Using Quantum ESPRESSO with PW91, I searched for the pressure at which the mean nearest-neighbour distance of SnPbTeS (P4/mmm) comes to 3.0697 Å, within 0.0030 Å. The settings we could run are 0, 1, 2 and 3 GPa. Nothing in between was computed.

Starting at 0 GPa gives 3.1094 Å. Pressure usually brings the atoms closer together. Given that the value is too high, 2 GPa is the sensible next setting, and it gives 3.0686 Å.

This one is inside the tolerance, and the search ends with two runs. Interpolated, the setting for exactly 3.0697 Å is about 1.95 GPa.